**Search among crystals that contain nickel for a target Young's modulus**

The aim is to find, among 11 crystals that contain nickel, one with a Young's modulus of 211 GPa, within 8 GPa. Candidates are calculated one after the other with vdW-DF-C09 in SIESTA.

Earlier calculations give the mean nearest-neighbour distance of each candidate:

<table>
<tr><th>candidate</th><th>structure</th><th>mean nearest-neighbour distance (Å)</th></tr>
<tr><td>YHfNi4</td><td>F-43m</td><td>2.581</td></tr>
<tr><td>FeNiPd2</td><td>P2/m</td><td>2.608</td></tr>
<tr><td>Ni3Pt</td><td>Cu3Au type</td><td>2.550</td></tr>
<tr><td>NiPdTe4</td><td>P2/m</td><td>2.616</td></tr>
<tr><td>Ni3Si</td><td>Cu3Au type</td><td>2.453</td></tr>
<tr><td>ZnNiBi2</td><td>P-3m1</td><td>2.658</td></tr>
<tr><td>FeNi3</td><td>Cu3Au type</td><td>2.469</td></tr>
<tr><td>NiRuBi2</td><td>P-3m1</td><td>2.728</td></tr>
<tr><td>Ni2CN</td><td>P4/mmm</td><td>2.013</td></tr>
<tr><td>NiH2O2</td><td>P-3m1</td><td>1.205</td></tr>
<tr><td>NiAuBi2</td><td>P-3m1</td><td>2.740</td></tr>
</table>

Among crystals that contain nickel, a larger mean nearest-neighbour distance has mostly gone with a lower Young's modulus in earlier results. The search uses this as a guide.

1. The calculation for ZnNiBi2 comes first and yields 89 GPa.
2. This is too low, so the next candidate has a smaller mean nearest-neighbour distance: Ni2CN, with 2.013 Å. It gives 212 GPa.

Ni2CN meets the target of 211 GPa with 212 GPa, after two runs.